The goal is to find the biaxial strain in the (001) plane at which the volume per atom for NbVO4 (I4_1md) comes to 10.53 Å³, within 0.03 Å³. I ran PBEsol calculations in VASP at several settings. The calculations can only be done at -2, -1, 0, +1 and +2 %. Any answer has to come from that set.

At 0 %, the first calculation comes out at 10.78 Å³. The value so far is too high. Since stretching a crystal usually gives it more volume, the next setting to try is -1 %, which gave 10.65 Å³. From the last two runs, a linear estimate gives about -1.9 %. The next run is at -2 %, the closest setting available, and it gives 10.54 Å³. Good enough, as it's inside the tolerance, and the search ends there.